We want to find the pressure at which the lattice parameter b of HgSiO3 (C2/m) comes to 2.809 Å, to within 0.002 Å, and use PBE calculations in VASP 6.6.1 for this purpose. We cannot choose the setting freely, because runs are possible only at 0, 2, 4 and 6 GPa.

A first calculation at 0 GPa yields 2.836 Å. As pressure usually shortens the lattice parameters, and the present value is too high, the search moves towards 2 GPa. With this setting we obtain 2.821 Å. From a straight line through the two latest points, the target should lie near 3.6 GPa. The closest setting available, 4 GPa, yields 2.809 Å. This result is close enough to the target of 2.809 Å, and the search stops after three runs.